This section searches 11 crystals of space group P-6m2 that contain nitrogen for a formation energy of 0.36 eV/atom, with a tolerance of 0.05 eV/atom. Each candidate is calculated in turn with r2SCAN+D3(BJ) using VASP 6.6.1.

The mean nearest-neighbour distance of the candidates, as obtained in earlier calculations, is summarised in the following table.

```
candidate  mean nearest-neighbour distance (Å)
InB5N6                                  1.6240
B6AsN5                                  1.5623
InB7N8                                  1.5843
B6PN5                                   1.5275
GaBPN                                   1.8402
In2PN                                   2.3090
B6SbN5                                  1.6403
AlB5N6                                  1.5209
B4PN3                                   1.5670
B2PN                                    1.6770
GaBSbN                                  2.0146
```

Earlier results for crystals of space group P-6m2 that contain nitrogen show that those with a larger mean nearest-neighbour distance mostly have a higher formation energy. This guides the choice of candidates.

First, B6SbN5 is calculated, giving a formation energy of 0.68 eV/atom. To bring the value down, the next candidate is AlB5N6, with a smaller mean nearest-neighbour distance of 1.5209 Å. Its result is -0.90 eV/atom. A straight line through the last two results places the target at a mean nearest-neighbour distance of about 1.6161 Å. Of the remaining candidates, InB5N6 comes closest with 1.6240 Å, and it gives 0.34 eV/atom. This is the crystal that was looked for, and the search ends.